This example shows how to search for the pressure that brings the maximum atomic spin moment of CrGaFeCu (P4mm) to 3.191 μB, within 0.020 μB. Each run is a PBE calculation in SIESTA 5.4.2. Runs are possible at 0, 4, 8, 12 and 16 GPa, and at no other settings in between or beyond these.

Starting at 16 GPa, we obtain 2.994 μB.

As the first run was made at an end of the range and fell short, there is just one direction left to explore. Trying 12 GPa gives 3.092 μB.

Fitting a straight line to the last two runs puts the target at about 8.0 GPa. Running at the nearest available setting, 8 GPa, we obtain 3.190 μB.

That falls within the tolerance, and the search is complete.

To sum up, the following table gathers the runs described so far, listed in the order in which they were done.

\begin{tabular}{lr}
\hline
pressure (GPa) & max. spin moment of an atom (μB) \\
\hline
16 & 2.994 \\
12 & 3.092 \\
8 & 3.190 \\
\hline
\end{tabular}